## Among crystals that contain aluminium, a crystal with the wanted density

The task is to find, among 10 crystals that contain aluminium, a crystal with a density of 7.0 g/cm³ within 0.2 g/cm³. We calculate one candidate after another with PBEsol, using the unnamed plane-wave code. Before the search, we collect the known mean atomic mass of every candidate in a table.

```
candidate     structure  mean atomic mass (u)
YSc8AlGa2N12       C2/m                 32.63
Ta2AlC         P6_3/mmc                100.22
GaAlP2               Cm                 39.66
AlCoAg2          P4/mmm                 75.41
Ti2Al5Mo         P4/mmm                 40.82
La2AlInO6           R-3                 51.56
LaAl2AsO6           R32                 36.38
Ti2AlCu            P4mm                 46.57
La2TiAlS6        P4/mmm                 54.50
Al5CuO8            Pmna                 23.32
```

The choice follows a trend from earlier results. In crystals that contain aluminium, the density is mostly higher when the mean atomic mass is higher.

For the first candidate, YSc8AlGa2N12, we obtain 4.9 g/cm³. Because the result is too low, we move to a higher mean atomic mass and choose La2AlInO6 (51.56 u). Its result is 6.9 g/cm³. This matches 7.0 g/cm³ within the tolerance, so the search ends here after two runs.